### A target minimum direct gap among crystals of four elements

The search covers 12 crystals of four elements. For each candidate, CP2K calculates the minimum direct gap with PBE+D3(BJ). The target is 2.1 eV, with a tolerance of 0.1 eV. The calculations start from structures that had already been relaxed with PBEsol.

The search uses the known mean atomic mass of each candidate, given below.

```
candidate    structure  mean atomic mass (u)
Al2GaInN4           Cm                 36.82
AlGa4AsP4         Imm2                 50.47
Mg2ZnCdO4         Pmm2                 36.30
Al2GaSb2As        Imm2                 73.69
Al6GaInN8           Pm                 28.66
NaLiB2F8          Amm2                 16.96
NaP2HO6            R32                 18.19
SiGeSnN4            Cm                 39.35
Al2GaIn2As5         Cm                 72.79
Zn7CdTe2S6        P3m1                 63.60
Al2GaInO6        P-3m1                 33.45
MgZnCdS3          P3m1                 49.71
```

Earlier results for crystals of four elements show that those with a higher mean atomic mass mostly have a smaller minimum direct gap. This guides the choice of candidates. Candidate one is Al6GaInN8. It yields 2.6 eV. The value exceeds the target. A crystal with a higher mean atomic mass is chosen next: Al2GaInO6, at 33.45 u. It gives 2.9 eV. The result for Al2GaInO6 does not follow the rule of thumb. It lies further from the target. Other factors besides the mean atomic mass matter. Since the value is too high, the next crystal needs a higher mean atomic mass. SiGeSnN4 has a mean atomic mass of 39.35 u. Its calculated value is 1.3 eV. The linear estimate through the last two points is a mean atomic mass of about 36.40 u. No remaining candidate matches it exactly. Mg2ZnCdO4 is nearest, at 36.30 u, and gives 2.1 eV. The target of 2.1 eV is met by this crystal. The search stops after four runs.